Screening films that contain hafnium for a given density of states near the Fermi level

Among 8 films that contain hafnium, which has a density of states near the Fermi level of 1.5 states/eV per atom, within 0.1 states/eV per atom? To find out, we calculated the density of states near the Fermi level of one candidate at a time with PBEsol in VASP 6.6.1. The table below gives the mean nearest-neighbour distance for each candidate, as obtained in earlier calculations.

| candidate | crystal structure | film | mean nearest-neighbour distance (Å) |
|---|---|---|---|
| HfTiSiC(100) | Pmn2_1 | 7.6 Å | 2.12 |
| HfRe2(10-10) | P6_3/mmc | 13.6 Å | 2.68 |
| HfN(110) | rock salt | 12.7 Å | 2.19 |
| Hf5NbN6(100) | C2/m | 4.7 Å | 2.16 |
| Hf3NiPd3Si2(001) | – | 11 Å, Ni at the surface | 2.50 |
| HfTaSi(010) | Pnma | 7.2 Å | 2.62 |
| Hf2SiSn(010) | P2_1/m | 3.9 Å | 2.71 |
| Hf2Cu(100) | I4/mmm | 4.7 Å | 2.74 |

For films that contain hafnium, earlier results indicate that the density of states near the Fermi level is mostly higher where the mean nearest-neighbour distance is larger. The choice of candidates follows this trend.

The search begins with Hf5NbN6(100). Its density of states near the Fermi level is 0.6 states/eV per atom. Since the result is too low, we moved to a larger mean nearest-neighbour distance and calculated Hf2Cu(100) (2.74 Å), obtaining 1.5 states/eV per atom. The search is complete: this is the crystal being looked for.